A target change in volume per atom among point defects in crystals that contain phosphorus

One candidate at a time, the change in volume per atom of 12 point defects in crystals that contain phosphorus is calculated with PBE+D3(BJ) in CP2K 2026.2 until one comes to -3.86 % within 0.10 %.

Earlier calculations give the following distance to the site's neighbours for each candidate.

```json
[
  {"candidate": "In4As3P", "crystal structure": "P-4m2", "defect": "Cd-doped, cell of 32 atoms", "mean distance to neighbours (Å)": 2.61},
  {"candidate": "AlP", "crystal structure": "zinc blende", "defect": "Ga-doped, cell of 32 atoms", "mean distance to neighbours (Å)": 2.37},
  {"candidate": "GaIn2AsP2", "crystal structure": "P3m1", "defect": "Zn-doped, cell of 24 atoms", "mean distance to neighbours (Å)": 2.45},
  {"candidate": "Ga3In3As4P2", "crystal structure": "C222", "defect": "C-doped, cell of 24 atoms", "mean distance to neighbours (Å)": 2.14},
  {"candidate": "GaP", "crystal structure": "I-4m2", "defect": "6.25% Zn, +1.5% biaxial strain in the (001) plane", "mean distance to neighbours (Å)": 2.36},
  {"candidate": "Al4PN3", "crystal structure": "P3m1", "defect": "8.33% C", "mean distance to neighbours (Å)": 1.94},
  {"candidate": "AlTlAsP", "crystal structure": "P3m1", "defect": "25% Sn", "mean distance to neighbours (Å)": 2.86},
  {"candidate": "AlGaInP3", "crystal structure": "P3m1", "defect": "Cd-doped, cell of 36 atoms", "mean distance to neighbours (Å)": 2.55},
  {"candidate": "AlInAsP", "crystal structure": "Pmm2", "defect": "25% S, −1.5% biaxial strain in the (001) plane", "mean distance to neighbours (Å)": 2.54},
  {"candidate": "AlIn7As6P2", "crystal structure": "Pm", "defect": "8.33% Ge", "mean distance to neighbours (Å)": 2.63},
  {"candidate": "AlGa5As5P", "crystal structure": "P3m1", "defect": "20% Te", "mean distance to neighbours (Å)": 2.71},
  {"candidate": "SnP", "crystal structure": "P-3m1", "defect": "Pb-doped, cell of 36 atoms", "mean distance to neighbours (Å)": 2.77}
]
```

Earlier results suggest that, within point defects in crystals that contain phosphorus, the change in volume per atom is mostly larger where the distance to the site's neighbours is larger. This informs the next choice. Candidate one is AlInAsP with 25% S: 0.89 %. That is too high. The next candidate has a smaller distance to the site's neighbours: C-doped Ga3In3As4P2 (2.14 Å), which gives -3.80 %. The result is close enough to the target, and the search among crystals stops here.